The volume per atom of GeSnPb5C5 (Cm) as a function of biaxial strain in the (001) plane, with a search for a target value

For GeSnPb5C5 (Cm), I want the biaxial strain in the (001) plane that puts the volume per atom at 21.32 Å³, within 0.05 Å³. The runs use PBE+D3 in CP2K. The available settings are 0, +1, +2 and +3 %, and I have no runs between them.

The first run, at 0 %, gives 20.65 Å³.

So far the result is too low, and stretching a crystal usually gives it more volume. I therefore tried +2 % next and got 21.32 Å³. This is within the tolerance, so I stopped after two runs.